This entry seeks the biaxial strain in the (0001) plane at which ScGa2InO6 (R3) has a strain normal to the plane of -1.28 %. A deviation of 0.10 % is accepted. The runs use PBEsol in Quantum ESPRESSO. Each run must use one of the settings -1.5, -0.75, +0.75 and +1.5 %.

The first run, at -1.5 %, gives 1.35 %. The value so far is too high. It is known that a crystal that is stretched in a plane usually gets thinner across it. The next setting is chosen on the side this points to. That setting is -0.75 %. It gives 0.67 %. A straight line through the two latest points reaches the target at roughly +1.40 %. The setting +1.5 % comes closest. The run there gives -1.29 %. The result matches the target of -1.28 % within the tolerance. The search stops after three runs.